Target density of Si2GeC (P-4m2) and the corresponding biaxial strain in the (001) plane

Calculations with PBE+D3(BJ) in CP2K were used to find the biaxial strain in the (001) plane at which Si2GeC (P-4m2) attains a density of 3.96 g/cm³, within 0.01 g/cm³. The settings available for the runs are limited to -2, -1, 0, +1 and +2 %.

The calculation at −2 %, the first of the series, gave 4.01 g/cm³. The result up to this point was too high. This, together with the fact that stretching a crystal usually lowers its density, led to −1 % being calculated next, and 3.97 g/cm³ was obtained. This lies within the tolerance, and the search was ended after two runs.